### Choosing the strain along [001] under uniaxial stress for a target c-axis lattice thermal conductivity at 300 K in AlAs (zinc blende)

The task is to find the strain along [001] under uniaxial stress at which the c-axis lattice thermal conductivity at 300 K of AlAs (zinc blende) reaches 65.76 W/(m K), within 0.20 W/(m K). We answer this with PET-OMAD-S calculations in UPET. You can pick from -1.6, -0.8, +0.8 and +1.6 %, and no other settings are possible for the runs.

The first setting is +1.6 %, which gives 66.34 W/(m K). The first run, at the outermost setting, gave a value that is too high. With that, the search can only move in one direction. Next comes −0.8 %, with a result of 63.61 W/(m K).

From the last two runs, a linear estimate puts the target at roughly +1.09 %. We run at +0.8 %, as close as we can get, and obtain 65.41 W/(m K). Here the search runs out of settings. 65.76 W/(m K) lies between what +0.8 % and +1.6 % give, but both results are outside the tolerance. The nearer one comes from +0.8 %, with 65.41 W/(m K). A straight line between the two results suggests about +1.10 % as the setting that would reach the target.